Finding the biaxial strain in the (0001) plane that gives MgBi (WC type) the wanted mean nearest-neighbour distance

Here the target is a mean nearest-neighbour distance of 3.1188 Å for MgBi (WC type), within 0.0010 Å, and the quantity we vary is the biaxial strain in the (0001) plane. Calculations are done with LDA in SIESTA. Keep in mind that calculations are available only at -2, -1, 0, +1 and +2 %, so the answer has to be one of these settings.

At +2 %, the first calculation yields 3.0908 Å.

A value that is too low at an extreme setting leaves only one direction open. Accordingly, 0 % was examined next, and it gave 3.1186 Å. The result lies within the tolerance, and we are done.